### Finding the pressure at which Ge2BiSb3Te8 (Cm) reaches a target volume per atom

At what pressure does Ge2BiSb3Te8 (Cm) reach a volume per atom of 28.970 Å³, within 0.100 Å³? Calculations with PBE in GPAW can answer that, as follows. The set of settings is fixed at 0, 1.5, 3 and 4.5 GPa, and runs outside that set are not possible.

I started at 1.5 GPa, which gives 29.800 Å³. Here it helps to recall that pressure lowers the volume per atom. The value is currently too high, so the next run uses 4.5 GPa and gives 28.265 Å³. Fitting a straight line to the last two runs gives roughly 3.1 GPa. Taking the nearest available setting, 3 GPa, the result is 28.977 Å³. That is within the tolerance, so 3 GPa is the answer, with a value of 28.977 Å³. The search took three runs.